Searching among films that contain tellurium for a given minimum direct gap

The task is to find, among 15 films that contain tellurium, one whose minimum direct gap is 2.76 eV within 0.09 eV. Candidates are calculated one by one with PBEsol, using VASP.

Earlier calculations give the mean nearest-neighbour distance of each candidate, as listed in the following table.

```json
[
  {"candidate": "MgTe(11-20)", "crystal structure": "wurtzite", "film": "16.0 Å", "mean nearest-neighbour distance (Å)": 2.76},
  {"candidate": "Te5Se(100)", "crystal structure": "C2", "film": "17.6 Å", "mean nearest-neighbour distance (Å)": 2.76},
  {"candidate": "BiSb3Te6(010)", "crystal structure": "Cm", "film": "8.5 Å", "mean nearest-neighbour distance (Å)": 2.84},
  {"candidate": "Li2In2TeS3(11-20)", "crystal structure": "–", "film": "8 Å, Te at the surface", "mean nearest-neighbour distance (Å)": 2.49},
  {"candidate": "ZnHg4Te5(11-20)", "crystal structure": "R3m", "film": "6.8 Å", "mean nearest-neighbour distance (Å)": 2.72},
  {"candidate": "RuTe2(001)", "crystal structure": "Pa-3", "film": "6.4 Å", "mean nearest-neighbour distance (Å)": 2.56},
  {"candidate": "Sb4Te5Se(010)", "crystal structure": "Cm", "film": "4.2 Å", "mean nearest-neighbour distance (Å)": 2.72},
  {"candidate": "CdTe(110)", "crystal structure": "zinc blende", "film": "11.4 Å", "mean nearest-neighbour distance (Å)": 2.78},
  {"candidate": "Zn2TeSe(11-20)", "crystal structure": "P3m1", "film": "4.1 Å", "mean nearest-neighbour distance (Å)": 2.42},
  {"candidate": "Sn4PbTe4Se(100)", "crystal structure": "I4/mmm", "film": "8.8 Å", "mean nearest-neighbour distance (Å)": 2.94},
  {"candidate": "MgCd3Te2S2(11-20)", "crystal structure": "R3m", "film": "8.7 Å", "mean nearest-neighbour distance (Å)": 2.57},
  {"candidate": "SnPbTeSe(100)", "crystal structure": "P4/nmm", "film": "8.8 Å", "mean nearest-neighbour distance (Å)": 2.90},
  {"candidate": "HgPb3Te3Se(010)", "crystal structure": "Amm2", "film": "12.1 Å", "mean nearest-neighbour distance (Å)": 2.85},
  {"candidate": "YAgTe2(100)", "crystal structure": "P-42_1m", "film": "6.9 Å", "mean nearest-neighbour distance (Å)": 2.80},
  {"candidate": "ZnHgTeSe(11-20)", "crystal structure": "P3m1", "film": "6.5 Å", "mean nearest-neighbour distance (Å)": 2.50}
]
```

Previous results for films that contain tellurium indicate that a larger mean nearest-neighbour distance mostly comes with a smaller minimum direct gap. Candidates are chosen with this in mind.

We begin with MgCd3Te2S2(11-20), which gives 1.55 eV. Being too low, the value points to a smaller mean nearest-neighbour distance. Accordingly, Zn2TeSe(11-20) (2.42 Å) is calculated next, giving 2.73 eV. With this result inside the tolerance, the search among the crystals stops here.